The question here is the biaxial strain in the (001) plane at which the in-plane stress of KLaZr2O6 (Pmma) comes to 2.92 GPa, within 0.30 GPa. It is answered by calculations with CHGNet 0.3.0 in the chgnet package. Calculations can be done at -1.5, -0.75, +0.75 and +1.5 % and at no other setting.

The first run, at -0.75 %, gives -1.65 GPa.

It is known that more stretching needs more tensile stress. With the current value too low, the search continues at +1.5 %, which yields 2.90 GPa.

The result lies close enough to 2.92 GPa, so the search stops after two runs.